Search over strain along [111] under uniaxial stress for a target density of EuO (rock salt)

Target: a density of 8.482 g/cm³ (tolerance 0.004 g/cm³) for EuO (rock salt), to be reached by adjusting the strain along [111] under uniaxial stress. Method MACE-MPA-0, code MACE. Runs are possible at -1, -0.5, 0, +0.5 and +1 % only.

Starting at +0.5 % gives 8.472 g/cm³. Stretching a crystal usually lowers its density. With the value too low, -0.5 % is the next setting, and it yields 8.515 g/cm³.

Since the results at -0.5 % and +0.5 % bracket the target, a run at 0 %, between them, comes next. It yields 8.493 g/cm³. The search ends without a match. Interpolating linearly between 0 % and +0.5 % puts 8.482 g/cm³ near +0.26 %, but no available setting lies there. +0.5 % comes closest, at 8.472 g/cm³.

The runs are summarized below in the order in which they were performed.

```
strain (%)  density (g/cm³)
0.5                   8.472
-0.5                  8.515
0                     8.493
```